# Adjusting pressure to reach a chosen density in LaLuO3 (P3m1)

Goal: a density of 8.60 g/cm³ (tolerance 0.03 g/cm³) for LaLuO3 (P3m1), by adjusting the pressure. Method: PBEsol in VASP. My runs are restricted to a fixed set of settings, namely 0, 3, 6 and 12 GPa.

The first run, at 0 GPa, gave 8.41 g/cm³. At this point the result is too low. I know that pressure raises the density, so the next setting to try is 6 GPa. It gave 8.77 g/cm³. The linear estimate from the two latest runs is 3.2 GPa. Taking the nearest setting, 3 GPa, I obtained 8.60 g/cm³. The result lies within the tolerance of the target, so no further runs are needed.